The question addressed here is what pressure gives Si6GeSn (R3m) a maximum zone-centre phonon frequency without LO shift of 500.0 cm⁻¹, within 1.0 cm⁻¹. It is answered by a sequence of PET-MAD-S 1.6 calculations in UPET. Calculations are available only at the following settings: 0, 1, 2 and 3 GPa.

A first calculation at 0 GPa returns 477.7 cm⁻¹. At the extreme setting used first, the value was too low. This leaves only the settings on one side to be tried. The run at 1 GPa gives 485.0 cm⁻¹. From the last two runs, a linear estimate puts the target at about 3.1 GPa. Of the settings available, 3 GPa lies closest, and there the result is 499.5 cm⁻¹. This value meets the target of 500.0 cm⁻¹ within the tolerance, which concludes the search.

A complete list of the runs, arranged in the order in which they were made, is given in the table below.

```
pressure (GPa),"max. phonon at Γ, no LO shift (cm⁻¹)"
0,477.7
1,485.0
3,499.5
```